## Tuning the uniaxial stress of Cs2LiGaH4F2 (C2/m) through the strain along [001] under uniaxial stress

The uniaxial stress of Cs2LiGaH4F2 (C2/m) should come to 0.421 GPa, within 0.100 GPa. I searched for the strain along [001] under uniaxial stress that does this, using PET-MAD-S 1.6 in UPET 0.3.1. The calculations can only be done at -2, -1, +1 and +2 %, so those are the values to pick from.

At +2 %, the result was 0.903 GPa. So far the value is too high. Since more stretching needs more tensile stress, the next setting should be −1 %. It gives −0.561 GPa. A straight line through the two latest results hits the target near +1.0 %. The nearest setting is +1 %, and there the result was 0.471 GPa. This lies within the tolerance of the target. The search took three runs.

All runs are in the table below, first to last.

```
strain (%),uniaxial stress (GPa)
2,0.903
-1,-0.561
1,0.471
```